# Which of the crystals that contain sulfur reaches a given minimum direct gap

Which of 10 crystals that contain sulfur has a minimum direct gap of 1.62 eV, within 0.07 eV? We calculate the minimum direct gap with PW91 in FLEUR, one candidate after another. The crystal structures come from an earlier relaxation with PBEsol.

The mean atomic mass of each candidate is already known and appears in the following table.

| candidate | structure | mean atomic mass (u) |
|---|---|---|
| SnS | Pnma | 75 |
| LiHS | Ama2 | 13 |
| BaNa4S2Br2 | P4/mmm | 50 |
| ZnCdSeS | R3m | 72 |
| Zn3Pb3Se5S | P3m1 | 104 |
| LiScS2 | R-3m | 29 |
| Cd4TeSe2S | P-42m | 96 |
| InTlS2 | P6_3/mmc | 96 |
| Mg3ZnSeS3 | Pmm2 | 39 |
| BeCd2SeS2 | Imm2 | 63 |

Earlier results for crystals that contain sulfur show that those with a higher mean atomic mass mostly have a smaller minimum direct gap. This guides the choice of candidates.

We calculate Cd4TeSe2S first and obtain 0.51 eV.

The value falls short of the target, so we move to BeCd2SeS2, whose mean atomic mass of 63 u is lower. It gives 1.63 eV.

With this value within the tolerance, the search has found its crystal after two runs.